# Crystals that contain tin screened by Fermi velocity

Out of 10 crystals that contain tin, one with a Fermi velocity of 8.04 ×10⁵ m/s is sought, within 0.30 ×10⁵ m/s. Each candidate is calculated in turn with LDA in SIESTA.

Previous calculations provide the mean nearest-neighbour distance for all candidates:

| candidate | structure | mean nearest-neighbour distance (Å) |
|---|---|---|
| GeSnSb2 | R3m | 2.766 |
| CuAgPtSn | F-43m | 2.727 |
| CuSn3 | C2/m | 2.761 |
| NiSn | CsCl type | 2.700 |
| AgSn | I4_1/amd | 3.016 |
| TiFe2Sn | Heusler | 2.566 |
| LiMgSn | half-Heusler | 2.736 |
| Fe3Sn | Cu3Au type | 2.623 |
| SnTeSe | P3m1 | 2.892 |
| LiAlPtSn | F-43m | 2.739 |

Previous results for crystals that contain tin suggest a link: a larger mean nearest-neighbour distance mostly comes with a higher Fermi velocity. The choice of candidates follows this.

First comes CuSn3, with a Fermi velocity of 11.61 ×10⁵ m/s.

Since the value is too high, TiFe2Sn is chosen next for its smaller mean nearest-neighbour distance, 2.566 Å. It gives 1.94 ×10⁵ m/s.

A straight line through the last two results puts the target at a mean nearest-neighbour distance of about 2.689 Å. Of the remaining candidates, NiSn comes nearest, with 2.700 Å, and gives 6.20 ×10⁵ m/s.

The result is below the target. A crystal with a larger mean nearest-neighbour distance is next, LiAlPtSn at 2.739 Å, and it gives 7.01 ×10⁵ m/s.

No match was found. Judging by the results so far and the rule behind the search, the mean nearest-neighbour distance of the wanted crystal should lie between 2.739 Å and 2.761 Å. No candidate left to try has a mean nearest-neighbour distance in that interval. The closest was LiAlPtSn, at 7.01 ×10⁵ m/s.